Which of the crystals that contain silver had the wanted mean nearest-neighbour distance

Which of 15 crystals that contain silver had a mean nearest-neighbour distance of 2.81 Å, within 0.02 Å? The mean nearest-neighbour distance was calculated for one candidate at a time with r2SCAN+SOC in the unnamed code.

Each candidate's mean atomic mass was already available and is listed below.

```json
[
  {"candidate": "Na2Ag7P3", "structure": "C2/m", "mean atomic mass (u)": 74.50},
  {"candidate": "AgC6", "structure": "P6/mmm", "mean atomic mass (u)": 25.71},
  {"candidate": "AlAg5", "structure": "P-62m", "mean atomic mass (u)": 94.39},
  {"candidate": "AlAgTe2", "structure": "I-42d", "mean atomic mass (u)": 97.51},
  {"candidate": "BaAgP", "structure": "P6_3/mmc", "mean atomic mass (u)": 92.06},
  {"candidate": "In2AgAuS4", "structure": "I-4", "mean atomic mass (u)": 82.84},
  {"candidate": "ZnAg2SiSe2S2", "structure": "C2", "mean atomic mass (u)": 66.41},
  {"candidate": "AgInTe2", "structure": "I-42d", "mean atomic mass (u)": 119.47},
  {"candidate": "Na7Ag2P3", "structure": "C2/m", "mean atomic mass (u)": 39.13},
  {"candidate": "Ag3Au2", "structure": "R-3m", "mean atomic mass (u)": 143.51},
  {"candidate": "In2CuAgS4", "structure": "I-4", "mean atomic mass (u)": 66.16},
  {"candidate": "Zr4Ti4ZnAg3", "structure": "I4mm", "mean atomic mass (u)": 78.78},
  {"candidate": "Ta3AgPtW3", "structure": "Pmmm", "mean atomic mass (u)": 174.66},
  {"candidate": "AgPt7", "structure": "Fm-3m", "mean atomic mass (u)": 184.18},
  {"candidate": "AgPtBi2", "structure": "P-3m1", "mean atomic mass (u)": 180.23}
]
```

This rule held for crystals that contain silver in earlier results: those with a higher mean atomic mass mostly had a larger mean nearest-neighbour distance. It shaped the order of the search.

The search began with In2AgAuS4, which gave 2.50 Å. Too low, and the search moved to a higher mean atomic mass, choosing AgInTe2 (119.47 u), which gave 2.80 Å. This was the crystal in question, since its value lay within the tolerance of the target.